Which of 13 crystals that contain oxygen has a minimum direct gap of 3.39 eV, within 0.10 eV? To find out, the minimum direct gap is calculated for one candidate at a time with LDA+U in SIESTA. Before these calculations, the crystal structures had been relaxed with a different method, namely PBEsol.

Each candidate's mean atomic mass, known beforehand, appears in the table that follows.

| candidate | structure | mean atomic mass (u) |
|---|---|---|
| Li2TaAsO6 | R-3 | 36.57 |
| Y2AsPO8 | I-42d | 34.31 |
| MgHfO3 | Cmce | 50.16 |
| NaInRe2O8 | I-4 | 53.19 |
| CoCO3 | R-3c | 23.79 |
| LiAuRe2O8 | I-4 | 58.69 |
| MgSiO3 | C2/c | 20.08 |
| ZrTiO4 | Pmma | 33.85 |
| Sr2ZrTiO6 | Fm-3m | 41.03 |
| TiPbSO2 | Pmm2 | 63.83 |
| Ca2TiSnO6 | Pmm2 | 34.27 |
| TiSi2O6 | C222 | 22.23 |
| Sr2ZrTiO6 | Amm2 | 41.03 |

Since earlier results for crystals that contain oxygen show that a higher mean atomic mass mostly goes with a smaller minimum direct gap, the mean atomic mass of each candidate serves as a guide in choosing which one to try. For the first candidate, Y2AsPO8, the minimum direct gap is found to be 4.52 eV. Since the value lies above the target, we turn to a crystal with a higher mean atomic mass, namely MgHfO3 with 50.16 u, and obtain 3.43 eV. Because this result meets the target of 3.39 eV within the tolerance, this crystal is the one the search was after.